The task is to find the biaxial strain in the (0001) plane that brings the phonon-limited hole mobility at 300 K of ZnBeTeSe (P3m1) to 236.3 cm²/(V s), within 1.0 cm²/(V s). Each run is a PBEsol calculation in Quantum ESPRESSO 7.5. The mobility also draws on other calculations: HSE06 bands from VASP, and GGA electron–phonon couplings from Quantum ESPRESSO. Only the settings -1.5, -1, -0.5 and 0 % are open to us.

First run: at 0 %, the result is 215.7 cm²/(V s). The search starts at the edge of the range of settings. That first value is already too low. So every remaining candidate lies on one side. Next comes −0.5 %. The result is 225.4 cm²/(V s). By a linear estimate, the target lies at about −1.06 %. The nearest setting available is −1 %, which yields 236.5 cm²/(V s). That result is close enough to the target of 236.3 cm²/(V s). The search stops here.

Here is the full list of runs, in the order in which they were made.

\begin{tabular}{lr}
\hline
strain (\%) & hole mobility at 300 K (cm²/(V s)) \\
\hline
0 & 215.7 \\
-0.5 & 225.4 \\
-1 & 236.5 \\
\hline
\end{tabular}